### Finding the share of As replaced by Sb that gives AlAs (zinc blende) a target volume per atom

At which share of As replaced by Sb does the volume per atom of AlAs (zinc blende) reach 22.75 Å³, within 0.30 Å³? Calculations with PET-MAD-S 1.6 in UPET 0.3.1 answer this. Each run must use one of the following settings: 0, 25, 50, 75 and 100 %.

The first run, at 75 %, gives 27.80 Å³. To find the direction from a result that is too high, a second run is made at 50 %, giving 26.13 Å³. Not far enough yet. The run at 25 %, further in the same direction, gives 24.51 Å³. Since the last step fell short, the next run goes on to 0 % and gives 22.92 Å³. The tolerance is met, which completes the search after four runs.